### A target band gap among crystals that contain cadmium

Question: which of 15 crystals that contain cadmium has a band gap of 3.29 eV, within 0.08 eV? The band gap is calculated with HSE06@PBE in GPAW, one candidate at a time. Relaxation of the structures was done first, with r2SCAN.

Already known for every candidate is its mean atomic mass:

```json
[
  {"candidate": "CdPbSe2", "structure": "P6_3mc", "mean atomic mass (u)": 119},
  {"candidate": "CdPbSe2", "structure": "P-4m2", "mean atomic mass (u)": 119},
  {"candidate": "Cd3SeS2", "structure": "R3", "mean atomic mass (u)": 80},
  {"candidate": "CaMg2CdO4", "structure": "Cm", "mean atomic mass (u)": 33},
  {"candidate": "ZnCdSe2", "structure": "P-4m2", "mean atomic mass (u)": 84},
  {"candidate": "MgZn4CdO6", "structure": "Cm", "mean atomic mass (u)": 41},
  {"candidate": "ZnCd2TeSe2", "structure": "P3m1", "mean atomic mass (u)": 96},
  {"candidate": "CdSnO3", "structure": "Pnma", "mean atomic mass (u)": 56},
  {"candidate": "CdSiGeSnO7", "structure": "P1", "mean atomic mass (u)": 40},
  {"candidate": "CdAgHCO3", "structure": "P-6m2", "mean atomic mass (u)": 40},
  {"candidate": "Zn2CdSeS2", "structure": "I-4m2", "mean atomic mass (u)": 64},
  {"candidate": "K4CdAs2", "structure": "R-3m", "mean atomic mass (u)": 60},
  {"candidate": "ZnCd3S4", "structure": "Cm", "mean atomic mass (u)": 66},
  {"candidate": "Mg2Zn3CdO6", "structure": "Cm", "mean atomic mass (u)": 38},
  {"candidate": "Zn4Be2Cd3Hg3S12", "structure": "Cm", "mean atomic mass (u)": 67}
]
```

For crystals that contain cadmium, a higher mean atomic mass has mostly gone with a smaller band gap in earlier results, and the choice follows this.

1. The first candidate is Zn2CdSeS2. Its band gap comes out as 2.30 eV.
2. To raise the result, the next crystal has a lower mean atomic mass: CaMg2CdO4, 33 u, giving 3.26 eV.

This crystal meets the target 3.29 eV, and the search ends.